# Strain along the line at right angles to a shortest lattice vector under uniaxial stress as a control on the band gap of GaTe (single layer)

The aim here is to find the strain along the line at right angles to a shortest lattice vector under uniaxial stress at which GaTe (single layer) attains a band gap of 1.61 eV, to within 0.01 eV. The band gap is computed with PBEsol+D3(BJ) in SIESTA. Calculations are available only at the following settings: 0, +1, +2 and +3 %.

We begin at 0 %, where the calculation yields 1.67 eV.

A value that is too high at the very end of the range leaves only one direction open. The search accordingly moves to +1 %, where the result is 1.61 eV. This meets the target of 1.61 eV within the tolerance, which concludes the search after two runs.